Among 10 crystals of space group C222, we look for a crystal whose shear modulus equals 129.67 GPa within 4.00 GPa. Each candidate is calculated in turn with PET-OMat-S in UPET. The table below lists the volume per atom of each candidate from earlier calculations.

\begin{tabular}{lr}
\hline
candidate & volume per atom (Å³) \\
\hline
Ta3Si4Ge2 & 15.28 \\
Mg3Te2Se & 28.12 \\
Ta2NbSi6 & 14.73 \\
Si11Ge & 15.62 \\
Hf3TiSi8 & 15.77 \\
Zr3HfO8 & 14.48 \\
Hf2CoPt3Si4 & 15.28 \\
ZrTaW2Si8 & 14.57 \\
Fe3CoB4 & 7.94 \\
Zn3Te2Se & 24.77 \\
\hline
\end{tabular}

Earlier results for crystals of space group C222 show that those with a larger volume per atom mostly have a lower shear modulus, and this trend guides the choice among the candidates. We start with Hf3TiSi8, whose shear modulus comes out at 89.45 GPa. To bring the value up, we select Zr3HfO8, whose volume per atom of 14.48 Å³ is smaller, and obtain 45.41 GPa. With Zr3HfO8, the result moves the wrong way, against the rule of thumb. This means volume per atom does not account for everything, and we go on with the search. To bring the value up, we select Fe3CoB4, whose volume per atom of 7.94 Å³ is smaller, and obtain 133.58 GPa. This crystal meets the requirement, and no further candidates need checking.